### Screening films with (11-20) faces by electron affinity

The goal here is to find, among 12 films with (11-20) faces, a crystal with an electron affinity of 3.1 eV, within 0.1 eV. Each candidate is calculated separately with PBEsol in Quantum ESPRESSO.

The table below collects the band gap of the candidates, taken from earlier calculations.

| candidate | crystal structure | film | band gap (eV) |
|---|---|---|---|
| Li3AgPCl(11-20) | R3m | 14.2 Å | 1.5 |
| YAlN2(11-20) | P3m1 | 8.6 Å | 1.8 |
| Ga2In3As5(11-20) | R3m | 8.4 Å | 1.0 |
| AlInS3(11-20) | R3c | 12.6 Å | 1.0 |
| Ga2InSbP2(11-20) | P3m1 | 4.1 Å | 1.6 |
| Si2Ge5C(11-20) | P3m1 | 7.5 Å | 0.4 |
| AlIn4AsP4(11-20) | R3m | 8.3 Å | 1.3 |
| La2MgTiO6(11-20) | R-3 | 5.6 Å | 3.5 |
| KMgAs(11-20) | P6_3mc | 4.5 Å | 1.0 |
| Ga3SbP2(11-20) | P3m1 | 8.0 Å | 0.8 |
| InAlN2(11-20) | – | 8 Å, In at the surface | 1.0 |
| Ga2InP3(11-20) | P3m1 | 7.9 Å | 1.2 |

The choice of candidate is guided by earlier results for films with (11-20) faces, in which a larger band gap mostly came with a smaller electron affinity.

The first candidate is Li3AgPCl(11-20), with an electron affinity of 2.8 eV.

That is too low. Moving to a smaller band gap, we take Ga2InP3(11-20), whose band gap is 1.2 eV. Its result is 4.1 eV.

The linear estimate from the last two results is a band gap of about 1.4 eV. The closest remaining candidate is AlIn4AsP4(11-20), with 1.3 eV, and it yields 4.0 eV.

The search ends without finding the crystal. As the rule guiding the search and the results so far suggest, its band gap should be between 1.3 eV and 1.5 eV. No candidate that has not yet been tried lies in this interval. Of the crystals computed, Li3AgPCl(11-20) gave the closest value, 2.8 eV.